Finding a target effective electron mass among crystals of four elements

Among 11 crystals of four elements, which one has an effective electron mass of 0.20 mₑ to within 0.02 mₑ? We calculate the effective electron mass with PBEsol in VASP, taking one candidate at a time.

We begin from the minimum direct gap of the candidates, taken from earlier calculations and given in the table that follows.

| candidate | structure | minimum direct gap (eV) |
|---|---|---|
| La2Lu2N3F3 | Pm | 2.0 |
| Zn3CdHgSe5 | Imm2 | 0.4 |
| Hf2SiGeO8 | Pm | 2.6 |
| YInCu2O4 | P-3m1 | 0.8 |
| BaCuSeF | P4/nmm | 1.3 |
| SrTi2PbO6 | Fm-3m | 1.9 |
| ZrHfTiO6 | P3m1 | 2.0 |
| Al2Ga6AsP7 | P3m1 | 1.2 |
| HfTiSn2O8 | C2/m | 2.0 |
| Cs2YAgCl6 | Fm-3m | 4.0 |
| RbSrInP2 | P-4m2 | 0.6 |

Among crystals of four elements, a larger minimum direct gap mostly goes with a larger effective electron mass, as earlier results show. This tells us which candidates to try first.

We begin with Zn3CdHgSe5, whose effective electron mass comes out at 0.05 mₑ. Too low. Following the rule of thumb, we move to a larger minimum direct gap and calculate YInCu2O4 (0.8 eV), which gives 0.47 mₑ. If the value changed linearly with the minimum direct gap, the target would lie at about 0.5 eV. Of the candidates still open, RbSrInP2 (0.6 eV) is the closest, and it gives 0.21 mₑ. With this value inside the tolerance, the search is complete after three runs, and this crystal is the one sought.